Mean nearest-neighbour distance screening across crystals that contain cobalt

Question: which of 9 crystals that contain cobalt has a mean nearest-neighbour distance of 2.5003 Å, within 0.0030 Å? The mean nearest-neighbour distance is calculated with EAM in LAMMPS 22 Jul 2025, one candidate at a time. The mean atomic mass of each candidate is already known:

<table>
<tr><th>candidate</th><th>structure</th><th>mean atomic mass (u)</th></tr>
<tr><td>Fe2Co5</td><td>C2/m</td><td>58</td></tr>
<tr><td>CoPd</td><td>Cmmm</td><td>83</td></tr>
<tr><td>Co3Cu3Pt2</td><td>P4mm</td><td>95</td></tr>
<tr><td>Fe2Co6Ni6PdPt</td><td>I4mm</td><td>70</td></tr>
<tr><td>Fe6CoNi</td><td>Amm2</td><td>57</td></tr>
<tr><td>Co2NiPt</td><td>Amm2</td><td>93</td></tr>
<tr><td>Fe4Co3Pd</td><td>P4/mmm</td><td>63</td></tr>
<tr><td>Fe4Co5Pd</td><td>Cmmm</td><td>62</td></tr>
<tr><td>CoNiPd</td><td>P3m1</td><td>75</td></tr>
</table>

Trend for crystals that contain cobalt from earlier results: higher mean atomic mass, mostly larger mean nearest-neighbour distance. The search follows this trend.

Run 1: Fe6CoNi, mean nearest-neighbour distance 2.4615 Å.

Below target, so the next choice is Fe2Co6Ni6PdPt, with a higher mean atomic mass of 70 u. It yields 2.5008 Å.

With a deviation from 2.5003 Å inside the tolerance, this crystal is the one sought.